The task is to find, among 14 crystals of space group P3m1, a crystal whose minimum direct gap is 3.9 eV within 0.3 eV. Calculations with WC in SIESTA 5.4.2 treat one candidate after another. The candidates and their formation energies, as found in earlier calculations, are these:

| candidate | formation energy (eV/atom) |
|---|---|
| Ga2InAs2P | -0.29 |
| YScO3 | -3.68 |
| Be3Cd3Se5S | -0.57 |
| MgHgSe2 | -0.77 |
| CsRbHfF6 | -3.71 |
| MgZn2CdS4 | -0.92 |
| LaYO3 | -3.71 |
| AlGa5N6 | -0.92 |
| Cd3HgSeS3 | -0.54 |
| BeCdNCl | -0.39 |
| CsKHfF6 | -3.69 |
| MgZn5Te3Se3 | -0.47 |
| SiC | -0.26 |
| Cd2SeS | -0.60 |

Earlier results for crystals of space group P3m1 show that those with a higher formation energy mostly have a smaller minimum direct gap. This guides the choice among the candidates.

First comes AlGa5N6, whose minimum direct gap is 2.1 eV. Since the value falls short of the target, YScO3 follows, with a lower formation energy of -3.68 eV/atom. It yields 4.0 eV. The search stops here, since this crystal meets the requirement. It took two runs.